We seek the strain along [001] under uniaxial stress at which the volume per atom of Sr2TaGaO6 (I4/m) equals 12.60 Å³ to within 0.01 Å³. The calculations use PET-OMat-S as implemented in UPET 0.3.1. Runs are limited to -3, -2, -1 and 0 %, and no intermediate settings are available.

We begin at 0 %, which gives 12.67 Å³.

Physically, stretching a crystal usually gives it more volume. As the value so far is too high, the next run was made with −1 %, which yields 12.63 Å³.

A linear estimate from the last two results places the target near −1.8 %. We therefore run at −2 %, the closest available setting, and obtain 12.60 Å³.

This agrees with the target of 12.60 Å³ within the tolerance, and the search ends after three runs.